**Determination of the biaxial strain in the (11-20) plane at which AlAgO2 (P6_3/mmc) attains a target band gap**

It was to be determined at which biaxial strain in the (11-20) plane the band gap of AlAgO2 (P6_3/mmc) comes to 2.957 eV within 0.020 eV. Calculations were performed with VASP 6.6.1 at the HSE06 level. Prior to these calculations, the structures were relaxed with r2SCAN. Runs are available at -1.5, -0.75, 0, +0.75 and +1.5 % only.

At 0 %, a value of 2.880 eV was obtained in the first run. With the value below the target and only one run available, a second point was required. At -1.5 %, 3.031 eV was obtained. The last two results, joined by a straight line, place the target at about -0.76 %. At -0.75 %, the nearest setting available, 2.956 eV was obtained. This lies within the tolerance, and the search is ended.